### A hunt through crystals that contain titanium for a target mean nearest-neighbour distance

The search is for one of 9 crystals that contain titanium with a mean nearest-neighbour distance of 2.56 Å, give or take 0.02 Å. Each candidate is calculated in turn with PBEsol in GPAW. The mean atomic mass of every candidate is already known:

| candidate | structure | mean atomic mass (u) |
|---|---|---|
| Zr2HfTiSe8 | P-42m | 87 |
| TiMoSi4 | Amm2 | 43 |
| Ti2N | rutile | 37 |
| Ti4IrW3Si8 | Pm | 72 |
| TiVSiGe | Pmmn | 50 |
| TiNb4AlC2 | P-6m2 | 59 |
| TiCo8W3 | P-4m2 | 89 |
| CaTiSiO5 | C2/c | 25 |
| HfTiSi2 | P2_1/m | 71 |

Among crystals that contain titanium, a higher mean atomic mass has mostly gone together with a larger mean nearest-neighbour distance in earlier results. That helps decide which candidate to try.

First up is HfTiSi2, and its mean nearest-neighbour distance is 2.52 Å. That is too low, so the next pick has a higher mean atomic mass: Ti4IrW3Si8, at 72 u. It gives 2.48 Å. Contrary to the rule of thumb, Ti4IrW3Si8 takes us further from the target. The mean atomic mass is clearly not the whole story, but the search continues. Since the value falls short, we look for a higher mean atomic mass and choose Zr2HfTiSe8, with 87 u. Its result is 2.57 Å. So this is the crystal we set out to find, and it took three runs to get there.